Which of 10 films with (100) faces has an ionisation energy of 4.245 eV, within 0.100 eV? The ionisation energy is calculated for one candidate at a time, with PBEsol in GPAW 26.7.0. The table below gives the band gap for each candidate. The values come from earlier calculations.

```
candidate       crystal structure              film  band gap (eV)
Pb2SeS(100)                Pmn2_1             6.4 Å          0.515
SiO2(100)                  C222_1            13.0 Å          2.124
Si2Sn(100)                   Imma   4.0 Å, H-capped          1.330
YClO(100)                  P4/nmm             3.9 Å          5.123
MgHg2Te2S(100)               Imm2             6.7 Å          0.690
In3AsN2(100)                 Imm2             5.6 Å          0.576
K5Br2Cl3(100)                Immm             6.7 Å          3.986
Si3Sn(100)                 Pmn2_1  10.1 Å, H-capped          0.909
Pb4TeSe2S(100)             I4/mmm            15.4 Å          0.348
Ga3Sb2As(100)               I-4m2            10.6 Å          0.415
```

Among films with (100) faces, earlier results link band gap and ionisation energy. A larger band gap mostly means a higher ionisation energy. We pick candidates on that basis.

1. The calculation for YClO(100) comes first. It gives an ionisation energy of 7.280 eV.
2. That is too high. So a crystal with a smaller band gap is next: Pb4TeSe2S(100), with 0.348 eV. It gives 4.188 eV.

So this is the crystal we wanted. It meets 4.245 eV.